**Mean nearest-neighbour distance of PbSO3 (Pnma) as a function of share of Pb replaced by Ba**

The target is a mean nearest-neighbour distance of 1.7508 Å ± 0.0020 Å for PbSO3 (Pnma). The required share of Pb replaced by Ba is found from PBEsol runs in Quantum ESPRESSO. The accessible settings are restricted to 0, 25, 50, 75 and 100 %.

The first run, at 25 %, gives 1.7451 Å. Since the result is too low and a single run fixes no direction, 75 % is tried next and gives 1.7645 Å. A straight line through the last two runs reaches the target at about 40 %. The nearest available setting, 50 %, gives 1.7519 Å. This is within tolerance, and the search ends.